The question was at which strain along [110] under uniaxial stress the band gap of ZrHf2TiO8 (P-42m) would reach 3.391 eV, within 0.005 eV. Calculations with PBEsol in VASP were used to answer it. Calculations could be performed at -3, -2, -1 and 0 %, and at these settings alone.

Starting at −1 %, the calculation gave 3.352 eV. The value was too low. Since one run alone did not indicate the direction, a second one followed at −2 %, giving 3.314 eV. A linear estimate from the last two runs placed the target near 0.0 %. The run was made at the nearest available setting, 0 %, and gave 3.388 eV. It fell within the tolerance, so the search stopped at this point.